The question was what biaxial strain in the (11-20) plane brings the net spin moment per atom of CoRh (R-3m) to 1.16 μB, give or take 0.01 μB. I searched for the answer with PW91 in VASP. I can't choose the setting freely. The runs can be done at 0, +1.2, +2.4 and +3.6 % and at no other values.

Starting at +3.6 %, I got a value of 1.19 μB. The value from my first run was too high, and that run had used the last setting available in that direction. That left one side only, so I tried +1.2 % and got 1.12 μB. A straight line through the last two runs reaches the target at about +2.6 %. The nearest setting I could use was +2.4 %, and it gave 1.16 μB. That falls within the tolerance, so I did not need further runs. It took three runs in all.